Pressure as a control on the volume per atom of ZrAg2WS4 (P3m1)

At which pressure does the volume per atom of ZrAg2WS4 (P3m1) come to 17.936 Å³, within 0.020 Å³? Calculations with PBE+D3(BJ) in GPAW are used to answer this. Only the settings 0, 0.5, 1 and 1.5 GPa were available for the runs.

The first run, at 0 GPa, gives 18.145 Å³.

With the value too high, the choice of the next setting follows from the fact that pressure lowers the volume per atom. It is 0.5 GPa, with a result of 18.036 Å³.

The last two runs, joined by a straight line, point to about 0.96 GPa. The run is made at 1 GPa, the nearest available setting, with a result of 17.932 Å³.

That result lies close enough to 17.936 Å³, so no further run is needed.